### Target density in crystals that contain iridium: a candidate search

Among 11 crystals that contain iridium, one with a density of 8.73 g/cm³ (within 0.40 g/cm³) is sought. Candidates are calculated one after the other with PET-OMat-S in UPET 0.3.1.

The known values of mean atomic mass for all candidates are given in the following table.

```
candidate         structure  mean atomic mass (u)
CoNi2Pt4IrSi8            Cm                    86
VIrSi                 P-62m                    90
ZnIr              NiAs type                   129
CoIrW6                 Pm-3                   169
LaIr2           cubic Laves                   174
Al3NiAgIr              P4mm                    73
Al2Cd4AgIr              R3m                   100
NdIrGe3                I4mm                   111
IrRe3                I4/mmm                   188
PtIrSi         half-Heusler                   138
CoIr3                  Cmmm                   159
```

Since earlier results for crystals that contain iridium show that a higher density is mostly found together with a higher mean atomic mass, the candidates were chosen accordingly. A first calculation for PtIrSi yields 15.05 g/cm³. As the result is above the target, VIrSi was chosen next for its lower mean atomic mass (90 u). This gives 10.72 g/cm³. Too high a value is obtained, so the search moves to a lower mean atomic mass. Al3NiAgIr, at 73 u, gives 8.62 g/cm³. This is therefore the crystal that was being looked for, with the target of 8.73 g/cm³ met within tolerance.